The aim is to find the pressure at which the band gap of HC2 (P2_1/c) reaches 2.188 eV, within 0.020 eV. This is determined by calculations with r2SCAN+D3(BJ) in the unnamed code. Runs can be performed at 0, 2, 4 and 6 GPa, and at no other setting.

At 0 GPa, the first run yields 2.530 eV.

The first run used the extreme setting at one end of the available range, and its value was already too high. Only settings on one side of it could therefore bring the value down, and the next run used 2 GPa, which gave 2.316 eV.

From a straight line through the two latest runs, the target lies at about 3.2 GPa. The nearest setting available is 4 GPa. It gives 2.183 eV.

This lies within the tolerance of the target value, and the search ends here.